At which biaxial strain in the (100) plane does the minimum direct gap of SnSe (Pnma) come to 0.65 eV, within 0.01 eV? This is found out here by a series of calculations with PW91, carried out in FLEUR. The crystal structures used here had been relaxed beforehand with a different method, rev-vdW-DF2. For this question, the settings at which runs can be carried out are -2.4, -1.6, -0.8 and 0 %, and no others.

The first run is made at 0 %, and a value of 0.72 eV is obtained. The search was started at an extreme setting, and the result came out too high. Only one direction is left open. With −0.8 %, the next run yields 0.65 eV. The difference from the target, 0.65 eV, is now within the tolerance, so the search can be ended.